### Screening antimony-doped crystals for a chosen substitution energy

The aim is to find, among 11 antimony-doped crystals, a crystal whose substitution energy is 1.5 eV to within 0.2 eV. Each candidate is calculated in turn with MACE-MPA-0 using MACE 0.3.16.

Earlier calculations already give the distance to the site's neighbours for every candidate, as listed here:

| candidate | crystal structure | defect | mean distance to neighbours (Å) |
|---|---|---|---|
| Mg4TeSe3 | P-43m | Sb-doped, cell of 32 atoms | 2.727 |
| SiC | P6_3mc | Sb-doped, +1.2% biaxial strain in the (0001) plane, cell of 32 atoms | 2.074 |
| Zn2CdHgS4 | P3m1 | Sb-doped, cell of 32 atoms | 2.677 |
| Si6GeC5 | Cm | Sb-doped, cell of 48 atoms | 2.450 |
| Ba2ZrO4 | I4/mmm | Sb-doped, cell of 35 atoms | 2.041 |
| Zr3Sn | Pm-3n | Sb-doped, cell of 32 atoms | 3.120 |
| SiGe | zinc blende | Sb-doped, cell of 54 atoms | 2.621 |
| Li6PtPb2 | P-62m | Sb-doped, cell of 27 atoms | 2.950 |
| SiGeO4 | P-42_1m | Sb-doped, cell of 24 atoms | 2.001 |
| ZnHg2Te3 | Cm | Sb-doped, cell of 24 atoms | 2.759 |
| MgSiN2 | Pna2_1 | Sb-doped, cell of 32 atoms | 2.002 |

The choice of candidates is guided by earlier results for antimony-doped crystals, in which a larger distance to the site's neighbours has mostly gone together with a lower substitution energy.

First up is Sb-doped Ba2ZrO4, with a result of 5.6 eV. That is too high, so the next candidate should have a distance to the site's neighbours that is larger: Sb-doped Li6PtPb2, with 2.950 Å. It gives −0.8 eV. The last two results, joined by a straight line, suggest a distance to the site's neighbours of about 2.623 Å. That makes Sb-doped SiGe the next choice, with 2.621 Å, and it returns 0.3 eV. The value falls short, so the next choice is Sb-doped Si6GeC5, whose distance to the site's neighbours of 2.450 Å is smaller. Its result is 1.6 eV. This is the one we were after, which ends the search after four runs.